We have 11 crystals that contain cadmium and want one with a longitudinal speed of sound of 4.95 km/s, give or take 0.09 km/s. The longitudinal speed of sound is calculated with SevenNet-l3i5, using SevenNet, for one crystal at a time. For every candidate we already know the mean atomic mass, as the following table shows.

| candidate | structure | mean atomic mass (u) |
|---|---|---|
| Cs2CdF4 | I4/mmm | 65 |
| YCd4SbO4 | P4/mmm | 72 |
| MgCd2Hg3O6 | Cm | 79 |
| CdSnAs2 | I-42d | 95 |
| Ca2ZnCdO4 | P4/mmm | 40 |
| CdTe | wurtzite | 120 |
| Zn2CdSnO4 | P1 | 53 |
| Cd4Te3S | Pmm2 | 108 |
| ZnCdCu2O4 | Pm | 46 |
| Zn2In2CdO6 | R3m | 52 |
| Zn2Cd2TeSe3 | Pmm2 | 90 |

We can use what is known about crystals that contain cadmium. In earlier results, those with a higher mean atomic mass mostly had a lower longitudinal speed of sound, and we choose the next candidate accordingly.

1. The search starts at Cs2CdF4, and the longitudinal speed of sound we obtain is 3.18 km/s.
2. That is too low, so we turn to a crystal with a lower mean atomic mass: Ca2ZnCdO4, with 40 u. It gives 6.35 km/s.
3. Drawing a straight line through the two latest results, we expect the target at a mean atomic mass of about 51 u. We take Zn2In2CdO6, at 52 u, and obtain 5.34 km/s.
4. A straight line through the last two results puts the target at a mean atomic mass of about 57 u. Of the candidates left, Zn2CdSnO4 comes nearest, with 53 u, and it gives 4.50 km/s.

After four runs, the search ends without a match. The results so far, together with the rule that guided the search, place the wanted crystal at a mean atomic mass between 52 u and 53 u, but none of the untried candidates falls in that range. The closest result was that of Zn2In2CdO6, at 5.34 km/s.